## Finding the biaxial strain in the (0001) plane that gives GaInAs2 (R3m) a set density

Task: find the biaxial strain in the (0001) plane at which the density of GaInAs2 (R3m) reaches 5.222 g/cm³ within 0.020 g/cm³, using PBEsol calculations in GPAW. The search is restricted to the settings 0, +1.5, +3 and +4.5 %.

The run at 0 % comes out at 5.438 g/cm³.

The current value is too high. As stretching a crystal usually lowers its density, +1.5 % is the setting to try next. It gives 5.324 g/cm³.

Drawing a straight line through the last two results gives roughly +2.8 %. The closest setting, +3 %, yields 5.212 g/cm³.

This lies within the tolerance. Done after three runs.